Calculations with PBE in CP2K 2026.2 were performed for one candidate at a time, to identify which of 15 crystals that contain cadmium has a formation energy of −0.63 eV/atom within 0.04 eV/atom. For each candidate, the volume per atom is available from earlier calculations and is given in the following table.

| candidate | volume per atom (Å³) |
|---|---|
| Cd2SnTe3 (I4/mmm) | 30.434 |
| ZnCd2HgSe3S (Pm) | 27.489 |
| Cd7Te5Se2 (R3m) | 34.660 |
| CdCuSn2O6 (R3) | 12.815 |
| Cd3TeSeS (P3m1) | 30.789 |
| Zn3Cd4Se7 (Imm2) | 27.092 |
| Ca2MgCdF8 (Pmm2) | 13.185 |
| MgZn2Cd2O5 (C2/m) | 11.679 |
| BaCd2AsP (P4mm) | 31.054 |
| Cd4Hg4TeSe4S3 (Imm2) | 29.825 |
| CdHgTeS (Pmm2) | 31.467 |
| LiCdAsO4 (I-4) | 15.109 |
| NbCd (Pmma) | 19.527 |
| ZnCd2HgSe4 (P3m1) | 28.573 |
| CdPbSe2 (P-4m2) | 35.365 |

Within crystals that contain cadmium, earlier results link a larger volume per atom to a higher formation energy in most cases. The candidates were chosen on this basis. For ZnCd2HgSe3S, the first candidate, the calculated formation energy is −0.53 eV/atom. To lower the result, a candidate with a smaller volume per atom was selected: Zn3Cd4Se7, with 27.092 Å³. It gives −0.64 eV/atom. This crystal is the one sought, and the search ends after two runs.